### Finding a given elastic constant C33 among crystals of space group R-3m

The target is an elastic constant C33 of 501.0 GPa, within 10.0 GPa, among 11 crystals of space group R-3m. Each candidate's elastic constant C33 is calculated in turn with SevenNet-0 in SevenNet. For each candidate, the volume per atom is known from previous calculations:

```
candidate   volume per atom (Å³)
Zn2AlGa3O8                 10.54
Zr4C3O                     12.93
In2TeO                     21.46
KNa4CuSb2                  28.92
ScAlN2                     10.03
Ba4MgCdSn2                 39.04
YAgF4                      15.51
SrReF6                     14.17
V2CoRuSi2                  14.58
Ba2Pt3O8                   16.04
Hf6AlC7                    12.21
```

Earlier results for crystals of space group R-3m point to a rule that holds for most of them: a larger volume per atom goes with a lower elastic constant C33. The candidates were picked on that basis.

First candidate: Ba2Pt3O8, giving 103.6 GPa. The value is too low, so a smaller volume per atom is needed. ScAlN2, at 10.03 Å³, gives 500.3 GPa. So this crystal is the one that was wanted, and no further candidates need to be checked.